Among 12 crystals of two elements, a crystal with a density of states near the Fermi level of 0.38 states/eV per atom, within 0.03 states/eV per atom, is sought. Calculations with HSEsol in the unnamed code are carried out for one candidate after another. The geometries were taken from an earlier relaxation with r2SCAN.

The mean atomic mass of each candidate is already known and is listed below.

```
candidate  structure  mean atomic mass (u)
Ta3Nb          Fm-3m                 158.9
TiCu2           Cmcm                  58.3
TiN        NiAs type                  30.9
TiAl2           Cmcm                  33.9
TiN              R3m                  30.9
Ta3Mo          Fm-3m                 159.7
Ge2Sn3            Cm                 100.3
Ta3Ru          Fm-3m                 161.0
TiSi2           Cmcm                  34.7
TiN         P6_3/mmc                  30.9
TiN        rock salt                  30.9
RuO2          rutile                  44.4
```

For crystals of two elements, earlier results indicate that the mean atomic mass and the density of states near the Fermi level mostly rise together. Candidates were therefore chosen on this basis. The search begins with TiCu2, which gives 0.34 states/eV per atom. The last value lies below the target. Moving to a higher mean atomic mass, Ta3Nb (158.9 u) is calculated, and 1.15 states/eV per atom is obtained. A crystal with a lower mean atomic mass is required, as the last value is too high. Ge2Sn3, whose mean atomic mass is 100.3 u, yields 0.37 states/eV per atom. The target 0.38 states/eV per atom is thereby met, so this crystal was taken as the one looked for.